## Screening of crystals of three elements for a chosen bulk modulus

Which of 12 crystals of three elements has a bulk modulus of 55.9 GPa, within 7.0 GPa? We calculate bulk modulus for one candidate at a time, at the PBEsol level with VASP 6.6.1.

For each candidate, the mean nearest-neighbour distance from earlier calculations is shown below.

| candidate | structure | mean nearest-neighbour distance (Å) |
|---|---|---|
| HgPb3Te4 | Pm-3m | 3.17 |
| In5Sb3As2 | Imm2 | 2.70 |
| Y3GaO6 | R3 | 2.09 |
| TaSi2C3 | I-4m2 | 1.93 |
| Ga2SbAs | Pmn2_1 | 2.50 |
| TiSiO4 | I-4m2 | 1.80 |
| Zr2TaC3 | I4/mmm | 2.25 |
| Li9BiSb2 | Immm | 2.82 |
| Ti2MnCo | P4/mmm | 2.53 |
| B4SbP3 | P-43m | 2.02 |
| Sc2GeTe | R-3m | 2.77 |
| Sn4TeSe3 | Pm-3m | 3.02 |

Guided by earlier results for crystals of three elements, in which a larger mean nearest-neighbour distance mostly accompanies a lower bulk modulus, the search picks candidates accordingly.

We begin with Zr2TaC3, obtaining 268.8 GPa. Next is HgPb3Te4, whose mean nearest-neighbour distance of 3.17 Å is larger. Its result is 45.8 GPa. The linear estimate for mean nearest-neighbour distance is about 3.13 Å. Of the remaining candidates, Sn4TeSe3 (3.02 Å) is nearest and returns 55.1 GPa. This identifies the crystal sought, which concludes the search.